**On the choice of pressure that gives Al4GaBN6 (Cm) a desired band gap**

The question here is at which pressure the band gap of Al4GaBN6 (Cm) reaches 3.631 eV, within 0.010 eV, and calculations with PBE in Quantum ESPRESSO 7.5 are used to answer it. The search is confined to the settings 0, 3, 6 and 9 GPa, since these are the only ones at which a run can be made.

Starting at 0 GPa, one obtains 3.461 eV. Since the first run used a boundary setting and fell short of the target, there was no choice about the direction in which to proceed. The following run, with 6 GPa, gave 3.634 eV. This meets the target 3.631 eV within the tolerance, which concludes the search after two runs. The setting that gives exactly 3.631 eV lies, by interpolation between the runs, at about 5.90 GPa.